Search over 12 crystals that contain tantalum for a volume per atom of 16.985 Å³ within 0.200 Å³. Method: PET-OMat-S in UPET 0.3.1, one candidate per run. Known mean atomic mass of each candidate:

```
candidate   structure  mean atomic mass (u)
ScTaPd2Pb2        R3m                142.19
TaCo2        P6_3/mmc                 99.61
TaSi        rock salt                104.52
TaMo             Cmmm                138.45
TaGa           P4/mmm                125.34
Ta2Ag          I4/mcm                156.59
Ti2TaAlRu4     P4/mmm                 88.49
TaNbMoSi6      P222_1                 59.81
Ta4P3C          Pm-3m                103.59
Ta3VC2           P3m1                102.97
Hf2Ta3N5         R-3m                 96.99
TaNbGe         I4/mmm                115.50
```

The choice is guided by earlier results for crystals that contain tantalum: a higher mean atomic mass mostly means a larger volume per atom.

For TaCo2, tried first, the volume per atom comes out at 12.643 Å³. Below the target, so a higher mean atomic mass is needed: TaMo, at 138.45 u, gives 16.912 Å³. This matches 16.985 Å³ within the tolerance, so this crystal is the one looked for.